Finding the pressure at which MgGeN2 (P3m1) reaches a set lattice parameter a

The aim is to find the pressure at which MgGeN2 (P3m1) has a lattice parameter a of 3.1645 Å, to within 0.0020 Å. The runs use WC in Quantum ESPRESSO. We can only run the calculations at 0, 2, 4, 6 and 8 GPa.

We start at 0 GPa and get 3.2132 Å.

Because pressure usually shortens the lattice parameters and the current value is too high, the next setting to try is 2 GPa. This yields 3.1981 Å.

Following a straight line through the two latest results, the target should lie near 6.5 GPa. The run at 6 GPa, the nearest setting, gives 3.1706 Å.

The value moved toward the target without reaching it, so we continue to 8 GPa and get 3.1582 Å.

We end the search without a match. The neighbouring settings 6 GPa and 8 GPa bracket the target of 3.1645 Å, yet both miss the tolerance. 6 GPa comes closest, giving 3.1706 Å, and a linear estimate puts the target at about 7.0 GPa.